## Pressure needed for a given lattice parameter a in ScNi2 (cubic Laves)

ScNi2 (cubic Laves): the pressure that gives a lattice parameter a of 6.6958 Å within 0.0060 Å is sought. Each run uses LDA in GPAW 26.7.0. The available settings are 0, 2.5, 5 and 10 GPa, and no others can be run.

The first calculation, at 0 GPa, returns 6.7295 Å. As pressure usually shortens the lattice parameters, a value that is too high calls for a step toward 2.5 GPa. That run gives 6.6987 Å. This result is close enough to 6.6958 Å, and the search ends.